The share of Sc replaced by Ga at which the lattice parameter a of Sc2GeO5 (C2/c) reaches 10.8690 Å, within 0.0200 Å, was determined from MACE-MPA-0 calculations performed with MACE 0.3.16. The search is limited to the values 0, 33.3, 41.7, 91.7 and 100 %, at which calculations can be performed.

The search was started at 0 %, where 11.0147 Å was found. The first run sat at the edge of the available settings and exceeded the target. The search therefore moved inward to 33.3 %, where the result was 10.9092 Å. A linear estimate based on the last two results places the target near 46.0 %. The closest available setting is 41.7 %, at which 10.8637 Å was obtained. This is within the tolerance, and the search was therefore ended.